**Setting the minimum direct gap of NaN3 (R-3m) through the pressure**

Take NaN3 (R-3m). We change its pressure until the minimum direct gap is 4.641 eV, within 0.010 eV. The calculations are r2SCAN, done in VASP 6.6.1. There are runs at 0, 1.5, 3 and 6 GPa. Those are the only settings we can use.

The search begins at 0 GPa, which gives 4.872 eV. With the extreme setting yielding an excessive value in the first run, the remaining candidates all lie on a single side. The subsequent calculation at 3 GPa returns 4.755 eV.

The last two runs define a straight line. That line reaches the target around 5.9 GPa. So we go to 6 GPa, which gives 4.645 eV. That is close enough to the target. The search took three runs.